At which biaxial strain in the (100) plane does the mean nearest-neighbour distance of KLiSnN2 (P-4m2) come to 2.232 Å, within 0.001 Å? Calculations with r2SCAN in VASP are used to answer this. Runs can be performed at -1, -0.5, 0, +0.5 and +1 %, and at no other setting.

The search starts at -0.5 %, with a result of 2.238 Å. It is known that stretching a crystal usually moves its atoms apart. As the value was too high, the search moved to -1 %, and the result was 2.232 Å. The deviation from the target is within the tolerance. The search therefore ends.